Which of the crystals of space group P2_1/m meets a minimum direct gap target

One candidate at a time, the minimum direct gap is calculated with rVV10 in the unnamed plane-wave code until one of 8 crystals of space group P2_1/m gives 1.77 eV within 0.10 eV. Listed below, the mean atomic mass of every candidate, known beforehand.

| candidate | mean atomic mass (u) |
|---|---|
| V2O5 | 25.98 |
| ZnPbO2 | 76.14 |
| PbSeO3 | 66.83 |
| PbH9C3Cl | 20.55 |
| ZnSnO2 | 54.02 |
| GeH9C3Cl | 10.94 |
| ZnGeO2 | 42.50 |
| SnH9C3Br | 17.41 |

Guide for the search: in crystals of space group P2_1/m, earlier results pair a higher mean atomic mass mostly with a smaller minimum direct gap.

1. For PbH9C3Cl, calculated first, the result is 3.36 eV.
2. Since the value is above the target, ZnSnO2 follows, with its higher mean atomic mass of 54.02 u. It gives 1.32 eV.
3. A straight line through the last two results puts the target at a mean atomic mass of about 46.64 u. Nearest among those left: ZnGeO2 (42.50 u), giving 1.60 eV.
4. A lower mean atomic mass should raise the result. Candidate V2O5 (25.98 u) gives 1.73 eV.

The target was 1.77 eV, and this crystal meets it. Search stopped after four runs.